Among 12 crystals of space group P4/mmm, I search for a density of 6.65 g/cm³ within 0.50 g/cm³, using PBEsol in GPAW 26.7.0 for one candidate after another.

Below, the candidates are listed with their known mean atomic mass.

```json
[
  {"candidate": "RbVO2", "mean atomic mass (u)": 42.1},
  {"candidate": "Ti2AlRu", "mean atomic mass (u)": 55.9},
  {"candidate": "SnPb3Te3Se", "mean atomic mass (u)": 150.3},
  {"candidate": "HgSnS2", "mean atomic mass (u)": 95.9},
  {"candidate": "Pt3Ir", "mean atomic mass (u)": 194.4},
  {"candidate": "Cu2RuMo", "mean atomic mass (u)": 81.0},
  {"candidate": "BaPd2Bi2", "mean atomic mass (u)": 153.6},
  {"candidate": "TiFePd6", "mean atomic mass (u)": 92.8},
  {"candidate": "TiNbCN", "mean atomic mass (u)": 41.7},
  {"candidate": "MnCo6Pt", "mean atomic mass (u)": 75.5},
  {"candidate": "Mg2ZnSnO4", "mean atomic mass (u)": 37.1},
  {"candidate": "GaHgRe2", "mean atomic mass (u)": 160.7}
]
```

For crystals of space group P4/mmm, a higher mean atomic mass has mostly gone with a higher density in earlier results, and this guided my choice.

1. Starting with MnCo6Pt, I obtain a density of 11.36 g/cm³.
2. To bring the value down, I pick Mg2ZnSnO4, with a lower mean atomic mass (37.1 u), and get 5.32 g/cm³.
3. Drawing a straight line through the last two results, I expect the target at a mean atomic mass of about 45.6 u. RbVO2, with 42.1 u, is nearest and gives 4.88 g/cm³.
4. Contrary to the rule of thumb, RbVO2 took the value further from the target. The mean atomic mass clearly does not decide everything, and I go on. Since the value is below the target, I choose Ti2AlRu, whose mean atomic mass is higher at 55.9 u. Its result is 6.23 g/cm³.

It matches the target of 6.65 g/cm³, so the search ends with this crystal.